At which share of Ge replaced by Si does the formation energy of NiGe (Pnma) reach -0.502 eV/atom, within 0.010 eV/atom? Calculations with PBE in VASP answer this. Sampling is restricted to 0, 25, 50, 75 and 100 %, with nothing in between.

The search begins at 50 %, with a result of -0.387 eV/atom.

That is too high, and one run does not show which way to go, so a second run follows at 100 %. It gives -0.504 eV/atom.

This falls within the tolerance, so the search for -0.502 eV/atom ends with two runs.

By interpolation, the setting for exactly -0.502 eV/atom is roughly 99.1 %.